**Biaxial strain in the (001) plane as a means to set the volume per atom of ZrNbPb2O6 (P4/mmm)**

At which biaxial strain in the (001) plane does the volume per atom of ZrNbPb2O6 (P4/mmm) reach 14.091 Å³, within 0.030 Å³? We answer this with r2SCAN calculations in the unnamed code. The accessible settings are restricted to -1, 0, +1 and +2 %.

We begin at +2 % and obtain 14.260 Å³. Because stretching a crystal usually gives it more volume, a value that is too high points to +1 %. It gives 14.073 Å³. This satisfies the tolerance, and the search is complete after two runs.